## Picking from crystals of 5 elements by band gap

The aim is a crystal with a band gap of 0.58 eV, within 0.10 eV, chosen from 15 crystals of 5 elements. Candidates are calculated one by one with rSCAN in VASP 6.6.1. The crystal structures had been relaxed beforehand with a different method, PBE. The following table gives the mean atomic mass of the candidates, which is known beforehand.

```
candidate,structure,mean atomic mass (u)
ZrHfTiVO8,Cmm2,41.4
AlGaIn2As2N2,Pm,63.0
KNaNbBiO6,Pmmm,46.0
ScAl2GaB2N6,Cm,22.9
YScAl2In2N6,C2,41.8
Ge4Sn2Te4SeS,Pm,95.8
Al8Ni2Cu4IrRu,Immm,55.0
Fe2CoNiPt3Rh,Pmm2,114.7
HfTa4NbC2N4,P3m1,89.6
KNaNbSbO6,Pmmm,37.3
MnCu2SnSe2S2,Fmm2,65.4
SiGe3SnPbN8,Pm,48.9
SrZrHfSnO6,R3m,57.2
Na2Sr6BiSbO12,R-3,49.7
LiFe3Co3Si2Ge2,R3m,50.2
```

Earlier results tell me that, for crystals of 5 elements, the band gap mostly goes down when the mean atomic mass goes up. This guides which candidate I try next.

To begin, I calculate KNaNbBiO6 and obtain a band gap of 0.00 eV. Since the value lies below the target, I choose a crystal with a lower mean atomic mass. This is ZrHfTiVO8 (41.4 u), which gives 0.67 eV. With 0.67 eV, ZrHfTiVO8 meets the target. I needed two runs to get there.